# Selecting from crystals of space group P3m1 a crystal with a required minimum optical phonon frequency

The question in this section is which of 10 crystals of space group P3m1 has a minimum optical phonon frequency of 19 cm⁻¹, to within 3 cm⁻¹. The minimum optical phonon frequency was calculated one candidate at a time with PET-OMat-S in UPET.

Values of the bulk modulus from earlier calculations are available for all the candidates and are listed in the table.

| candidate | bulk modulus (GPa) |
|---|---|
| Al2Ga3In3P8 | 68.9 |
| Al6SbP5 | 73.3 |
| Fe3Ni2Pt | 179.4 |
| AlIn2BAs4 | 60.8 |
| Ni5Pt3Si4 | 159.4 |
| MgCd7Se8 | 45.3 |
| Hg6TeSeS4 | 43.0 |
| ScInPN | 87.6 |
| Si5Ge3PbC3 | 91.3 |
| Si2Ge3Sn3 | 48.9 |

Earlier results for crystals of space group P3m1 show that those with a higher bulk modulus mostly have a higher minimum optical phonon frequency, and this was used to guide the choice of candidates.

The first candidate is Fe3Ni2Pt, and its minimum optical phonon frequency comes out as 108 cm⁻¹. Since the result is too high, I moved to MgCd7Se8, whose bulk modulus is lower at 45.3 GPa, and this gives 18 cm⁻¹. This is close enough to 19 cm⁻¹ to meet the tolerance, so this crystal is the one that was wanted.